## Which biaxial strain in the (0001) plane gives Zr2AlN (P6_3/mmc) the wanted mean nearest-neighbour distance

Target: a mean nearest-neighbour distance of 2.4549 Å, within 0.0020 Å, for Zr2AlN (P6_3/mmc). Setting varied: biaxial strain in the (0001) plane. Method: PET-MAD-S 1.6 in UPET. The accessible settings are limited to -2, -1, 0, +1 and +2 %.

Run one, at 0 %: 2.4459 Å. It is known that stretching a crystal usually moves its atoms apart. The value so far is too low, so the search continues with +2 %, which yields 2.4629 Å.

Drawing a straight line through the last two points puts the target near +1.1 %. At +1 %, the nearest available setting, the value is 2.4546 Å. That result meets the target of 2.4549 Å within the tolerance. The search stops after three runs.

The table gives every run from this text, in order of execution.

```
strain (%)  mean nearest-neighbour distance (Å)
0                                        2.4459
2                                        2.4629
1                                        2.4546
```